Suppose we need ZnCdTe2 (Cm) with a minimum direct gap of 2.6 eV, within 0.1 eV. Which thickness of a film with (010) faces achieves this? Calculations with r2SCAN in VASP will tell. Calculations are available only at the following settings: 4.4, 6.6, 8.8 and 11.1 Å.

The first run, at 6.6 Å, gives 2.1 eV.

Because the result is too low and one run gives no direction, we add a run at 8.8 Å, which yields 2.0 eV.

The value moved away from the target. Going to the other side, to 4.4 Å, yields 2.6 eV.

With this result inside the tolerance, the search ends after three runs.

Gathered in one place, the runs of this exercise are listed below in the sequence in which they were made.

| thickness (Å) | minimum direct gap (eV) |
|---|---|
| 6.6 | 2.1 |
| 8.8 | 2.0 |
| 4.4 | 2.6 |